# Finding the biaxial strain in the (001) plane that gives LaAlO3 (cubic perovskite) the right density

At what biaxial strain in the (001) plane does LaAlO3 (cubic perovskite) arrive at a density of 6.48 g/cm³, give or take 0.02 g/cm³? The search below answers this with PBE calculations in Quantum ESPRESSO. Because runs can only be performed at -2, -1, 0, +1 and +2 %, the question comes down to choosing among these settings.

The first run, at 0 %, gives 6.41 g/cm³.

It is known that stretching a crystal usually lowers its density. Since the value found so far is too low, the search shifts accordingly to -2 %, where the result is 6.57 g/cm³.

On a linear estimate, the target lies at about -0.9 %. The nearest setting that can be used is -1 %, and it gives 6.49 g/cm³.

This result is close enough to the target of 6.48 g/cm³, and the search stops.